We searched for the biaxial strain in the (111) plane at which Li2AuSn (F-43m) had a strain normal to the plane of 1.24 %, allowing a deviation of 0.10 %. All runs used r2SCAN in VASP 6.6.1. We restricted ourselves to -2.4, -1.2, +1.2 and +2.4 %, because no calculations could be carried out at any other setting.

We started at +2.4 % and got -0.84 %. We were too low at this stage. Since a crystal that is stretched in a plane usually gets thinner across it, we moved to -1.2 %, on the side that should correct this. That run gave 0.54 %. The last two runs defined a straight line, which met the target at about -3.0 %. We chose -2.4 % as the nearest setting, and it gave 1.27 %. This met the target of 1.24 % within the tolerance, so we stopped.

The table below lists all the runs described above, in the order in which they were made.

```
strain (%)  normal strain (%)
2.4                     -0.84
-1.2                     0.54
-2.4                     1.27
```